Which of 10 films that contain titanium has an ionisation energy of 3.86 eV, within 0.10 eV? The ionisation energy is calculated with HSE06 in VASP 6.6.1, one candidate at a time. The structures used here come from an earlier relaxation with PBEsol.

Previous calculations supply the band gap for all candidates. They are collected in the following table.

| candidate | crystal structure | film | band gap (eV) |
|---|---|---|---|
| TiSiC2(11-20) | P3m1 | 4.9 Å | 1.217 |
| BaTiSe3(11-20) | P3m1 | 9.0 Å | 1.506 |
| TiC(110) | zinc blende | 14.9 Å | 0.815 |
| Ti3SO5(001) | – | 14 Å, S at the surface | 3.143 |
| ZrTiO4(100) | C2/m | 10.1 Å | 3.463 |
| Ti2CO2(100) | I-4m2 | 9.8 Å | 0.875 |
| Ti3SeO5(001) | – | 14 Å, Se at the surface | 2.640 |
| TiSiN2O(010) | Cc | 11.6 Å | 3.063 |
| CsRbTiF6(11-20) | P3m1 | 9.1 Å | 6.529 |
| Cs2TiCl6(111) | Fm-3m | 11.8 Å | 3.726 |

Earlier results hold a useful trend for films that contain titanium. Their ionisation energies mostly rise with their band gaps, so a larger band gap points to a higher ionisation energy, and this guides the choice.

The calculation for TiSiN2O(010), the first candidate, gives 6.03 eV.

Too high, so we move to a smaller band gap. For Ti2CO2(100), with 0.875 eV, the result is 4.68 eV.

The result is too high. With a smaller band gap of 0.815 eV, TiC(110) is next and gives 3.91 eV.

This is the crystal sought. It was found after three runs.